The search described below seeks the thickness of a film with (001) faces at which AlN (rock salt) has an ionisation energy of 4.75 eV, within 0.01 eV, with every run done with PBEsol in ABINIT. Runs are available at 4, 10.1, 16.2 and 22.2 Å and at no other settings, which means the setting in question can only be one of these.

The first run, at 4 Å, gives 5.03 eV. The first run sat at one end of the available settings, and its value came out too high. That left settings on one side only, so the search moved to 16.2 Å, which gave 4.81 eV. The result moved toward the target without reaching it, so the search goes on to 22.2 Å, where the value is 4.74 eV. The result is within the tolerance of the target, which concludes the search.